A search among crystals that contain arsenic for a given band gap

This search goes through 14 crystals that contain arsenic to find one with a band gap of 1.617 eV within 0.100 eV. The calculations use r2SCAN in GPAW, one crystal at a time. Each candidate's mean atomic mass, which is known beforehand, is given below.

```
candidate            mean atomic mass (u)
Ga3AgAs2Te2 (P-4m2)                 90.26
GaIn2SbAs2 (Cm)                     95.16
Zn4AsPH2O10 (P1)                    29.41
Ta3Nb3As4C2 (P-3m1)                 95.44
Al5In2As6P (Cm)                     60.36
Ga2SbAs (P-4m2)                     84.03
Al2GaSb2As (Imm2)                   73.69
Ca4As2O (I4/mmm)                    46.59
Ga4Sb3As (Amm2)                     89.89
K3AsS4 (I-42m)                      40.06
Ta4Nb2AsPC4 (Cm)                    88.63
Ag6AsPTe8 (Pm)                     110.87
AlAsO4 (I-4)                        27.65
Ti4AlAsC2 (P-6m2)                   39.67
```

Earlier results for crystals that contain arsenic show that those with a higher mean atomic mass mostly have a smaller band gap. This guides the choice of the next candidate. The search begins with Zn4AsPH2O10. Its calculated band gap is 3.450 eV. To bring the value down, we go to a higher mean atomic mass. The candidate Al5In2As6P, at 60.36 u, gives 1.646 eV. This is the crystal that was looked for, so the search ends here.